We search for the strain along [010] under uniaxial stress that brings the density of W2MoO9 (Cmmm) to 5.695 g/cm³ within 0.010 g/cm³, using PBEsol in VASP. Runs are available at -2.4, -1.2, 0, +1.2 and +2.4 % and at no other setting.

The search begins at 0 %, which gives 5.598 g/cm³.

It is known that stretching a crystal usually lowers its density. As the present result is too low, the search continues with -2.4 % and finds 5.697 g/cm³.

At -2.4 %, we obtain 5.697 g/cm³, within the tolerance of the target, after two runs.